Which of these 13 crystals with the cubic perovskite structure has a bulk modulus of 165.11 GPa, within 5.00 GPa? To find out, I calculate the bulk modulus for one candidate at a time with MACE-MPA-0 in MACE 0.3.16.

For reference, these are the formation energies of the candidates, known from earlier calculations:

| candidate | formation energy (eV/atom) |
|---|---|
| HfSnO3 | −2.5922 |
| YAlO3 | −3.3405 |
| YBO3 | −2.4021 |
| BaZrO3 | −3.3809 |
| SrGeO3 | −2.3510 |
| SrHfSe3 | −1.4509 |
| SrTaO3 | −3.0154 |
| TiGeO3 | −2.0756 |
| ScAgO3 | −0.8640 |
| YGaO3 | −2.5805 |
| CaHfO3 | −3.4061 |
| BaTiS3 | −1.6121 |
| PbTiO3 | −2.4342 |

The choice was guided by earlier results for crystals with the cubic perovskite structure, where those with a higher formation energy mostly had a lower bulk modulus.

I started with TiGeO3, which gave 157.07 GPa. Since the result is below the target, I moved to a lower formation energy and took SrGeO3 (−2.3510 eV/atom), which gave 163.68 GPa. Since that is close enough to 165.11 GPa, this crystal is the one the search was meant to find, and the search ends after two runs.